Calculations with HSEsol in VASP 6.6.1 are used to determine the strain along [111] under uniaxial stress at which the band gap of NaI (rock salt) equals 4.59 eV, within a tolerance of 0.01 eV. The geometries entering these calculations come from an earlier relaxation with PBEsol. The setup permits calculations at -4.5, -3, -1.5 and 0 %, and no other values can be chosen.

The run at -4.5 % serves as a starting point and gives 4.48 eV. An extreme setting was tried first. Its result falls short of the target, which leaves settings on one side only. Next: -1.5 %, with 4.59 eV. Since this is within the tolerance, the search is complete.